Matching a target density within a set of crystals of three elements

The task is to pick out, from 15 crystals of three elements, one that has a density of 6.1 g/cm³ within 0.3 g/cm³. We calculate the density for a single candidate at a time with MACE-MPA-0, run in MACE 0.3.16.

The table below gives the mean atomic mass of each candidate, a value we already know before the search begins.

| candidate | mean atomic mass (u) |
|---|---|
| Sc6VTe2 (P-62m) | 64.0 |
| CoNi2Pd (R3m) | 70.7 |
| LaLuO3 (R-3c) | 72.4 |
| Fe2PtSn (F-43m) | 106.4 |
| Si3SnC4 (P3m1) | 31.4 |
| PdSbSe (P2_13) | 102.4 |
| NiPt3Si4 (Pm) | 94.5 |
| TiTaSi2 (Cmmm) | 71.2 |
| Pd4SiGe (P-6) | 87.7 |
| MoSiC2 (R3m) | 37.0 |
| NbSbO4 (P2_1/c) | 46.4 |
| Hf3MoN2 (Amm2) | 109.9 |
| Zr2Ti3N5 (I4/mmm) | 39.6 |
| AlCoAg2 (Heusler) | 75.4 |
| TiTa3O8 (P2/m) | 59.9 |

Earlier results for crystals of three elements show that those with a higher mean atomic mass mostly have a higher density as well, and we can use this to guide our choice.

A first calculation for TiTaSi2 gives 7.8 g/cm³.

To bring the value down toward the target, we pick a crystal with a lower mean atomic mass, namely TiTa3O8 with 59.9 u. It yields 8.5 g/cm³.

The result for TiTa3O8 has moved away from the target, against our rule of thumb, which shows that the mean atomic mass is not all that matters. We continue the search from here. Since the result is too high, the next candidate should have a lower mean atomic mass. MoSiC2, at 37.0 u, gives 5.3 g/cm³.

From a linear estimate based on the last two results, the target lies at a mean atomic mass of about 42.7 u. Among those left, Zr2Ti3N5 is nearest (39.6 u) and gives 6.1 g/cm³.

With this result we have found the crystal we were after, and no further calculations are needed. In total, the search for 6.1 g/cm³ took four runs.